# Mean nearest-neighbour distance of CaAl2GaAs (P3m1) versus strain along [0001] under uniaxial stress: search for a target value

Target: a mean nearest-neighbour distance of 2.636 Å for CaAl2GaAs (P3m1), within 0.001 Å. The strain along [0001] under uniaxial stress is varied, and each run is calculated with PW91 in VASP. Calculations are available only at -3, -2, -1 and 0 %.

The run at -2 % comes first and gives 2.632 Å. The result so far is too low. The search continues on the side indicated by the fact that stretching a crystal usually moves its atoms apart, with -1 % giving 2.636 Å. This lies within the tolerance, and the search is complete.